A search of crystals that contain sodium for a prescribed volume per atom

The target is a volume per atom of 12.1 Å³, with a tolerance of 0.2 Å³, and the candidates are 10 crystals that contain sodium. Their volume per atom is calculated individually with SevenNet-l3i5 in SevenNet.

The table below gives the known mean atomic mass of every candidate.

```
candidate           structure  mean atomic mass (u)
Na2Hf2O5               P4/mmm                 53.66
Na3Ta2SbO9              P-3m1                 46.44
NaNiO2                   C2/m                 28.42
NaCoO2                   R-3m                 28.48
NaZnO4                   P2/m                 25.39
Na2TaNbO6               Fm-3m                 41.58
NaZnF3       cubic perovskite                 29.07
Na2NiO2                Cmc2_1                 27.33
Na4SiGeS4O2                Cm                 29.41
Na2AlGaO4               P-3m1                 25.84
```

Earlier results for crystals that contain sodium show that those with a higher mean atomic mass mostly have a larger volume per atom. This guides the choice of the next candidate. For NaZnF3, the first candidate, the calculation gives 13.3 Å³. Being above the target, the result points to a crystal with a lower mean atomic mass. For NaZnO4, with 25.39 u, the calculation gives 11.3 Å³. By a linear estimate, the target corresponds to a mean atomic mass of about 26.86 u. The candidate nearest to this, Na2NiO2 at 27.33 u, yields 12.0 Å³. This crystal is therefore the one sought, and the search ends.